# Tuning the lattice parameter a of Cu2PI (P-6m2) by adjusting the pressure

Which pressure gives Cu2PI (P-6m2) a lattice parameter a of 4.065 Å, within 0.004 Å? To find out, we ran PBE+D3(BJ) calculations in GPAW at several settings. We were able to run the calculations at 0, 1.5, 3 and 6 GPa, and at no other settings.

The first run, at 1.5 GPa, gives 4.036 Å. With the value too low, the choice of the next setting follows from the fact that pressure usually shortens the lattice parameters. Accordingly, 0 GPa is tried next, and it yields 4.063 Å. The result is close enough to the target of 4.065 Å, and the search stops after two runs.